This search identifies, among 10 gallium-doped crystals that contain silicon, a crystal whose substitution energy equals 0.278 eV within 0.050 eV, calculating one candidate at a time (r2SCAN, VASP).

Previously calculated distances to the site's neighbours of the candidates are given below.

| candidate | crystal structure | defect | mean distance to neighbours (Å) |
|---|---|---|---|
| ZrSiC2 | P3m1 | Ga-doped, cell of 32 atoms | 2.1088 |
| Si13Ge3 | Cm | Ga-doped, cell of 32 atoms | 2.4061 |
| FeSi | CsCl type | Ga-doped, cell of 32 atoms | 2.4102 |
| SiGe3Sn2 | P3m1 | Ga-doped, cell of 24 atoms | 2.4409 |
| Si7Sn | I-42m | Ga-doped, cell of 32 atoms | 2.4161 |
| SiGe5 | C2/m | Ga-doped, cell of 24 atoms | 2.4262 |
| SiGe3O8 | Pmmm | Ga-doped, cell of 48 atoms | 1.9233 |
| SrAl2Si2 | P-3m1 | Ga-doped, cell of 30 atoms | 2.5370 |
| SiGe2SnO8 | C2/m | Ga-doped, cell of 48 atoms | 1.9678 |
| MnCo2Si | Heusler | Ga-doped, cell of 32 atoms | 2.4683 |

Guided by earlier results, in which gallium-doped crystals that contain silicon with a larger distance to the site's neighbours mostly show a lower substitution energy, the search proceeds accordingly.

1. For Ga-doped SiGe2SnO8, the first candidate, the substitution energy is 0.783 eV.
2. Since the value lies above the target, we turn to Ga-doped ZrSiC2, whose distance to the site's neighbours is larger at 2.1088 Å. It gives 1.833 eV.
3. Ga-doped ZrSiC2 departs from the expected trend, moving away from the target. Factors beyond the distance to the site's neighbours matter, and the search continues. To lower the result, the next candidate has a larger distance to the site's neighbours: Ga-doped SrAl2Si2 at 2.5370 Å, yielding 0.247 eV.

This crystal is the one sought, and the search ends.